Which biaxial strain in its plane brings the maximum zone-centre phonon frequency without LO shift of CdI2 (single layer) to a set value

The task is to find the biaxial strain in its plane at which the maximum zone-centre phonon frequency without LO shift of CdI2 (single layer) reaches 134 cm⁻¹, within 1 cm⁻¹. We answer it with PBEsol calculations in GPAW. Here the available settings are 0, +1, +2 and +4 %, and results exist for no others.

At 0 %, the first run gives a value of 148 cm⁻¹.

We started at one end of the available settings, and the value there is too high. Only the settings on the opposite side can help, so the next run uses +2 % and yields 141 cm⁻¹.

On a straight line through the last two points, the target lies at about +4.0 %. The closest setting we can use is +4 %, and there the result is 134 cm⁻¹.

With this result inside the tolerance, the search is finished.